## Ti2GeC (P6_3/mmc): finding the biaxial strain in the (0001) plane that gives a chosen electron mean free path at 300 K

For Ti2GeC (P6_3/mmc), the electron mean free path at 300 K depends on the biaxial strain in the (0001) plane. Runs with PBEsol in the unnamed code are used to find where it equals 8.72 nm, within 0.08 nm. The available runs are limited to 0, +1, +2 and +3 %.

A first calculation at +2 % gives 7.79 nm. The first result is too low. A second run at +3 % is needed to see the trend, and it gives 7.22 nm.

A straight line through the last two runs reaches the target at about +0.4 %. The nearest available setting is 0 %, and it gives 8.74 nm. The result falls within the tolerance around the target. The search is complete after three runs.